### The volume per atom of NbSnSe2S2 (P2/m) as a function of biaxial strain in the (100) plane

We seek the biaxial strain in the (100) plane for which the calculated volume per atom of NbSnSe2S2 (P2/m) equals 22.236 Å³ within 0.050 Å³. All runs use PBE+D3(BJ) in VASP. The admissible settings are -2.4, -1.6, -0.8 and 0 %, and no values between them are computed.

The search starts at 0 %. The result there is 22.543 Å³. The current value is too high, and stretching a crystal usually gives it more volume. Accordingly, -1.6 % is chosen next. It gives 22.081 Å³. A straight line through the last two points puts the target near -1.06 %. We run at -0.8 %, the nearest available setting, and obtain 22.321 Å³. Thus no setting qualifies. The target of 22.236 Å³ is bracketed by -1.6 % and -0.8 %, adjacent in the list of settings, and both fall outside the tolerance. Closest: -0.8 %, with 22.321 Å³. Linear interpolation between the two results: about -1.08 %.